**Finding the thickness of a film with (10-11) faces that gives AlB2 (P6/mmm) a target mean nearest-neighbour distance**

The task is to find the thickness of a film with (10-11) faces at which AlB2 (P6/mmm) has a mean nearest-neighbour distance of 1.9047 Å, to within 0.0010 Å. The calculations use r2SCAN in the unnamed code. Our choice is restricted to 6.1, 10.2, 14.2 and 18.3 Å, because these are the only settings at which a run can be done.

We start at 10.2 Å and obtain 1.8938 Å. We are below the target and need a second point to find the direction. At 6.1 Å the result is 1.8838 Å. That moved us away from the target. The next run is at 14.2 Å, on the other side, and gives 1.9054 Å. This is close enough to 1.9047 Å, so the search is complete after three runs.

All the runs above appear in the table below, in the order in which they were performed.

| thickness (Å) | mean nearest-neighbour distance (Å) |
|---|---|
| 10.2 | 1.8938 |
| 6.1 | 1.8838 |
| 14.2 | 1.9054 |